## Finding the biaxial strain in the (10-10) plane at which AlInO3 (P6_3/mmc) has a desired band gap

Using CP2K with LDA, we searched for the biaxial strain in the (10-10) plane that brought the band gap of AlInO3 (P6_3/mmc) to 1.86 eV, within a tolerance of 0.01 eV. Prior to these calculations, the structures were relaxed with PBE. Only the settings -1, 0, +1 and +2 % were available for the calculations.

The first run, at 0 %, gave 1.99 eV. With the value above the target and only one run available, the direction was unknown. A second run at +1 % gave 1.91 eV. A straight line through the last two runs reached the target at about +1.6 %. The nearest available setting, +2 %, gave 1.84 eV. No setting satisfied the tolerance. The target of 1.86 eV fell between the results for +1 % and +2 %, which are neighbours among the available settings. +2 % gave the nearest value, 1.84 eV. A straight-line interpolation between the two results reached the target at about +1.7 %.